The question addressed here is which of 14 crystals of space group P-3m1 reaches a Debye temperature of 382.14 K, with a tolerance of 10.00 K. It is answered by calculating the Debye temperature with PET-OMAD-S in UPET 0.3.1, candidate by candidate.

Earlier calculations provide the mean nearest-neighbour distance for every candidate, as given in the following table.

```
candidate  mean nearest-neighbour distance (Å)
Al3CoIr2                                 2.514
BeAl2Rh3                                 2.492
Sr2CaTe3                                 3.232
ZnSn2Se3                                 2.817
Cs2BrCl                                  3.510
Sc3NiPt2                                 2.743
HfNbAlN3                                 2.125
HfTaC2                                   2.284
BaMg2P2                                  2.749
CaBe2As2                                 2.435
Al3Co2Ir                                 2.461
Al3NiRu2                                 2.517
SrZn2P2                                  2.550
Lu2ScIn9                                 3.160
```

Previous results for crystals of space group P-3m1 suggest that the Debye temperature is mostly lower when the mean nearest-neighbour distance is larger, and the candidates are chosen accordingly. The initial calculation, for Lu2ScIn9, returns 191.66 K. With the value too low, Sc3NiPt2 is chosen next for its smaller mean nearest-neighbour distance of 2.743 Å. The calculation returns 279.15 K. Linear estimation from the two latest results points to a mean nearest-neighbour distance near 2.252 Å. The remaining candidate closest to this is HfTaC2 (2.284 Å), for which the result is 484.65 K. From the last two results, a linear estimate suggests a mean nearest-neighbour distance of about 2.513 Å. The nearest candidate still available is Al3CoIr2, with a mean nearest-neighbour distance of 2.514 Å. It returns 421.68 K. With the value too high, SrZn2P2 is chosen next for its larger mean nearest-neighbour distance of 2.550 Å. The calculation returns 376.75 K. With this result inside the tolerance, the crystal sought has been found after five runs.